**Finding the biaxial strain in the (001) plane that gives Zn3CdSeS3 (Pm) a desired mean nearest-neighbour distance**

The question here is at which biaxial strain in the (001) plane the mean nearest-neighbour distance of Zn3CdSeS3 (Pm) reaches 2.364 Å, within 0.001 Å. Calculations with PBEsol in VASP are used to answer it. Calculations are available only at the following settings: 0, +0.5, +1 and +1.5 %.

We begin at 0 % and obtain 2.356 Å. With the result too low, we can rely on a simple physical fact: stretching a crystal usually moves its atoms apart. The setting that this suggests next is +0.5 %, and it gives 2.360 Å.

Drawing a straight line through the two most recent results, the target lies at roughly +1.00 %. At the nearest setting, +1 %, the result is 2.364 Å. That is close enough to the target of 2.364 Å, and the search stops.